For SiO2 (rutile), the pressure is sought at which the volume per atom equals 7.640 Å³ within 0.010 Å³. All runs use SevenNet-l3i5+D3(BJ) in SevenNet. Of all possible settings, only 0, 3, 6, 9 and 12 GPa are covered by calculations.

At 0 GPa, the starting point, the result is 7.903 Å³. At this point the value is too high. From physics, pressure lowers the volume per atom, so 6 GPa comes next, with a result of 7.744 Å³. The last two runs, joined by a straight line, point to roughly 9.9 GPa. 9 GPa is the closest setting available and yields 7.670 Å³. Moving further in the same direction, to 12 GPa, gives 7.599 Å³. The target of 7.640 Å³ lies between the results for the neighbouring settings 9 GPa and 12 GPa, but neither result is within the tolerance. The closest is 9 GPa, with 7.670 Å³. A straight line between the two results reaches the target at about 10.3 GPa.